Which of 15 crystals of three elements has a volume per atom of 16.1 Å³, within 0.8 Å³? To answer this, the volume per atom was calculated one candidate at a time using PBEsol in VASP.

Each candidate is listed below together with its mean atomic mass, which was known in advance.

```
candidate,structure,mean atomic mass (u)
Pb3TeSe2,P2/m,151.2
Zn3TeN4,Pmn2_1,47.5
Cu3PSe4,P-43m,67.2
BaAuP,P6_3/mmc,121.8
Ga3As2P,P3m1,65.0
Sr3GeO,Pm-3m,70.3
GaIn4Sb5,I-4,113.8
Cd3Te2S,P3m1,104.1
YRu3Si2,P6/mmm,74.7
ZnCd5Se6,R3,91.8
Fe3CoNi,R3m,57.0
InFe6Si,R-3m,59.7
Ga2InSb3,Cm,103.3
Mn2ZnS4,spinel,43.4
BaZrAl6,P4/mmm,48.8
```

Among crystals of three elements, previous results suggest that when the mean atomic mass is higher, the volume per atom is mostly larger too, so this relation was used to select candidates. The first calculation was done for Cd3Te2S, and the result is 30.9 Å³. Because the last result is too high, Mn2ZnS4 was taken next, as its mean atomic mass of 43.4 u is lower, and the calculation gives 16.0 Å³. This meets the target of 16.1 Å³ within the tolerance, so the search ends with this crystal after two runs.